In this example we ask at which strain along [100] under uniaxial stress the band gap of WSnO5 (Pm) reaches 1.011 eV, within 0.050 eV. We answer the question with calculations using HSE06 in VASP 6.6.1. These calculations start from crystal structures that had been relaxed with PBEsol. Only the settings -2.4, -1.2, 0, +1.2 and +2.4 % are available for the calculations.

To begin with, we try 0 %, and the result is 1.427 eV. We are above the target, and from one result we cannot yet tell the direction. We therefore calculate at -2.4 % as well, with the result 0.978 eV.

With this result the target is met within the tolerance. In total the search required two runs. Interpolating between the calculated points, we expect exactly 1.011 eV at about -2.22 %.